Matching a set minimum direct gap within a group of crystals that contain lithium

There are 12 crystals that contain lithium to choose from. We look for one with a minimum direct gap of 2.781 eV, within 0.300 eV. The minimum direct gap is calculated with G0W0@PBE in ABINIT 10.8.3, one candidate at a time. The crystal structures were relaxed beforehand with PBEsol.

The mean atomic mass is already known for each candidate. The table lists it.

| candidate | mean atomic mass (u) |
|---|---|
| LiNbO3 (cubic perovskite) | 29.6 |
| LiAg2BrCl2 (P3m1) | 62.2 |
| Li3OF (Pm-3m) | 11.2 |
| LiSrH3 (cubic perovskite) | 19.5 |
| LiAlF4 (P-43m) | 18.3 |
| LiCuIBr (P3m1) | 69.3 |
| LiCl (wurtzite) | 21.2 |
| LiBeAs (P4/nmm) | 30.3 |
| NaLiAg2Se2 (P4mm) | 67.3 |
| Li2S (P6_3/mmc) | 15.3 |
| LiI (wurtzite) | 66.9 |
| LiBr (wurtzite) | 43.4 |

We know something about crystals that contain lithium from earlier results. When their mean atomic mass rises, their minimum direct gap mostly falls. So a candidate with a higher mean atomic mass likely has a smaller minimum direct gap. First comes LiAg2BrCl2. The calculated minimum direct gap is 3.360 eV. We are above the target. Next is LiI, with a higher mean atomic mass of 66.9 u. Its result is 6.391 eV. The value for LiI is further from the target than before. The mean atomic mass alone does not decide the outcome. We keep searching. We are above the target. Next is LiCuIBr, with a higher mean atomic mass of 69.3 u. Its result is 2.834 eV. This is the crystal we were looking for. The search stops here.